Calculations with PBE in GPAW are used to find at which biaxial strain in the (0001) plane the density of Au3PdSn (P3m1) comes to 13.378 g/cm³, within 0.020 g/cm³. Runs are possible only at -2.25, -1.5, -0.75 and 0 %.

At −2.25 %, the first run gives 13.534 g/cm³. The last result is too high, and stretching a crystal usually lowers its density. The next setting is −1.5 %. It yields 13.475 g/cm³. A linear estimate from the last two runs puts the target near −0.27 %. We run at 0 %, the closest setting, and get 13.329 g/cm³. Drawing a straight line through the last two results gives about −0.50 %. At −0.75 %, the nearest setting, the result is 13.410 g/cm³. −0.75 % and 0 % are neighbours, and the target of 13.378 g/cm³ falls between their results. Neither is within the tolerance. No setting meets the target. The nearest result is 13.410 g/cm³, from −0.75 %. Linear interpolation puts the target at about −0.45 %.